Among 15 crystals of space group Amm2 that contain phosphorus, a crystal with a transverse speed of sound of 2.955 km/s, within 0.100 km/s, is sought. Calculations with PET-MAD-S 1.6 in UPET are carried out for one candidate after another. For all candidates, the mean atomic mass is known beforehand. The values are listed below.

```
candidate   mean atomic mass (u)
AlInB2P4                   35.91
TiPN3                      24.17
MgRu6As2P2                 76.59
In3BiAs3P                 101.15
AlGa3Sb2P2                 67.70
AlB3SbP3                   34.26
AlIn3SbP3                  73.27
GaIn3Sb3P                 101.30
K8SbP5                     42.10
In4As3P                    89.38
K5PS4Cl2                   35.47
SrCa3Zn2P4                 46.25
AlB3Sb2P2                  45.61
Ga4As3P                    66.83
Al2Ga2SbP3                 51.01
```

The choice was guided by earlier results for crystals of space group Amm2 that contain phosphorus, in which the transverse speed of sound is mostly lower where the mean atomic mass is higher.

The calculation for the first candidate, GaIn3Sb3P, yields 2.084 km/s. With the result too low, MgRu6As2P2 is taken next, as its mean atomic mass of 76.59 u is lower. It gives 2.952 km/s. The target of 2.955 km/s is matched within the tolerance by this crystal, and the search was closed after two runs.